Which of the films that contain oxygen meets the electron affinity requirement

Out of 10 films that contain oxygen, one with an electron affinity of 1.99 eV is wanted, within 0.10 eV. The electron affinity of each candidate is calculated separately, with PBE+U in SIESTA. The crystal structures had been relaxed with PBE before these calculations were run. The following table gives the band gap of the candidates, based on earlier calculations.

| candidate | crystal structure | film | band gap (eV) |
|---|---|---|---|
| Mg2Ti3O8(100) | C2/m | 4.9 Å | 3.24 |
| HfTiO4(100) | P2_1 | 4.9 Å | 2.84 |
| NaCuO2(100) | C2/m | 11.5 Å | 0.68 |
| TiZnO3(010) | Pna2_1 | 5.1 Å | 3.14 |
| V2Mn2O7(110) | C2/m | 10.2 Å | 1.70 |
| MgCoO2(100) | Pmn2_1 | 4.9 Å | 0.77 |
| SrTiO3(100) | I4/mcm | 5.6 Å | 3.41 |
| TiGe2O6(001) | C2 | 17.6 Å | 3.87 |
| ZrTiO4(100) | Pmn2_1 | 5.9 Å | 4.12 |
| Sr2HfTiO6(100) | I4/m | 5.7 Å | 3.79 |

The selection is guided by a trend seen in earlier results for films that contain oxygen: a larger band gap mostly comes with a smaller electron affinity. The first candidate is Sr2HfTiO6(100), and its electron affinity comes out at 1.15 eV. That is too low. A candidate with a smaller band gap is needed, so HfTiO4(100) (2.84 eV) comes next and gives 4.42 eV. A linear estimate puts the target at a band gap of about 3.55 eV. Of the remaining crystals, SrTiO3(100) comes closest with 3.41 eV, and its calculation gives 1.70 eV. From the last two results, a straight line reaches the target at a band gap of roughly 3.35 eV. The remaining candidate closest to this is Mg2Ti3O8(100), at 3.24 eV, and it gives 1.99 eV. This is the crystal the search was looking for.